## Finding the pressure at which Nb (bcc) reaches a target Fermi velocity

We sought the pressure at which the Fermi velocity of Nb (bcc) reaches 6.043 ×10⁵ m/s, within 0.010 ×10⁵ m/s, using WC calculations in Elk 10.4.9. Prior to these calculations, all structures were relaxed with PBEsol. Within this study, runs can be made at 0, 4, 8 and 12 GPa and at no other setting.

A first calculation at 0 GPa results in 5.740 ×10⁵ m/s.

8 GPa was tried next, because the first run, made at the end of the range of settings, gave a value that was too low and left candidates on one side only. It gave 5.950 ×10⁵ m/s.

A straight line through the last two runs reaches the target at about 11.5 GPa. The nearest available setting, 12 GPa, gives 6.039 ×10⁵ m/s.

Since this result is within the tolerance, no further runs were needed. In total, the search took three runs.